Question: at which biaxial strain in the (001) plane does the mean nearest-neighbour distance of ZnTe (zinc blende) reach 2.6826 Å, within 0.0009 Å? I answer it with PBE calculations in Quantum ESPRESSO. I can only run the calculations at -0.75, 0, +0.75 and +1.5 %.

I start at +1.5 %, which gives 2.6895 Å.

The value so far is too high. Since stretching a crystal usually moves its atoms apart, I moved to 0 %, which gives 2.6768 Å.

Drawing a straight line through the last two results, I expect the target near +0.69 %. I run the closest setting, +0.75 %, and get 2.6831 Å.

This is close enough to 2.6826 Å, and the search ends.